Search among crystals that contain oxygen for a target transverse speed of sound

Task: find which of 15 crystals that contain oxygen has a transverse speed of sound of 2.5 km/s, within 0.1 km/s. The transverse speed of sound is calculated for one candidate at a time with MACE-MPA-0 in MACE. The table below gives the mean atomic mass of every candidate, known in advance.

```
candidate           mean atomic mass (u)
ZrGeO4 (I-4m2)                     37.98
Si2GePbN4O2 (P1)                   42.40
MgSn2PbO6 (R3)                     56.49
Ca4SeS3O12 (Pm)                    26.37
YTaO4 (Pbcn)                       55.64
Cd2SiSnO6 (Fm-3m)                  46.76
Ta2CuHgO6 (R32)                    72.20
KScNb2O6 (Amm2)                    36.59
SrSc2ZrO6 (Pmc2_1)                 36.48
ScGaIn2O6 (P-6m2)                  44.03
BaTiSnPbO6 (Imm2)                  60.71
Zr2TiSiO8 (I-4m2)                  32.20
SnSiO4 (Pnc2)                      35.13
NaZr2BiO6 (C2/m)                   51.04
NaLaNb2O6 (P4/mmm)                 44.37
```

For crystals that contain oxygen, earlier results link a higher mean atomic mass to a mostly lower transverse speed of sound. The next candidate is chosen on that basis.

1. Run 1: KScNb2O6, 3.5 km/s.
2. The value exceeds the target. Next is MgSn2PbO6, which has a higher mean atomic mass (56.49 u). Result: 2.6 km/s.

This crystal meets the target, and no further candidates need to be checked.